For TiSn3Te4S4 (R3m), the share of Te replaced by Se giving a formation energy of -0.4996 eV/atom, within 0.0070 eV/atom, is located through PBEsol calculations in GPAW. The answer must come from runs at 0, 25, 50, 75 and 100 %, since these are the only settings that can be computed.

A first calculation at 25 % yields -0.4717 eV/atom. This is too high, and one run does not show which direction lowers it. A second run at 0 % gives -0.4273 eV/atom.

A linear estimate from the last two runs puts the target at about 41 %. The run at 50 %, the closest setting, gives -0.5043 eV/atom. With this result inside the tolerance, the search ends. It took three runs.